At which pressure does the refractive index of CsLuC2O6 (C2/c) reach 1.734, to within 0.020? Calculations with PBEsol in VASP answer this. The choice is restricted to 0, 5, 10 and 20 GPa.

A first run is made at 0 GPa. It gives 1.688. 10 GPa comes next and gives 1.808. The opening run, made at the end of the range, came out too low, which left only one direction to search. The last two runs, joined by a straight line, point to about 3.8 GPa. The run is made at 5 GPa, the nearest setting, and gives 1.778. The results for 0 GPa and 5 GPa lie on either side of 1.734. These are adjacent settings, so there is nothing left to try, and neither is within the tolerance. Of the two, 5 GPa comes closer with 1.778. Interpolating linearly gives about 2.6 GPa for the target.